We want to find the pressure that brings the mean nearest-neighbour distance of Ga2In3As3P2 (R3m) to 2.464 Å, give or take 0.001 Å, using r2SCAN in VASP. Runs can be done at 0, 1, 2 and 3 GPa, but not at any setting in between or beyond.

Our starting point is 3 GPa, which gives 2.454 Å. So far the value is too low. Since pressure usually brings the atoms closer together, the next setting to try is 1 GPa, which gives 2.474 Å. A linear estimate from the last two runs points to about 2.0 GPa. We use 2 GPa, the nearest setting we can run, and obtain 2.463 Å. This lies within the tolerance, and we stop here after three runs.

All runs from this study are collected in the following table, from first to last.

```
pressure (GPa)  mean nearest-neighbour distance (Å)
3                                             2.454
1                                             2.474
2                                             2.463
```